This section determines the strain along [100] under uniaxial stress that gives YAl2GaN4 (C2/m) a minimum direct gap of 3.156 eV, within 0.006 eV, from HSE06@PBE calculations in GPAW. A preceding relaxation with r2SCAN provides the crystal structures used here. The available settings are limited to -1, -0.5, 0, +0.5 and +1 %.

A first run at 0 % gives a value of 3.189 eV.
Since one run alone does not reveal the direction and the value is too high, we try -0.5 % next and obtain 3.215 eV.
The last two runs define a straight line that meets the target at about +0.63 %. We therefore calculate at +0.5 %, the nearest option, which gives 3.156 eV.
This value is within the tolerance, which ends the search.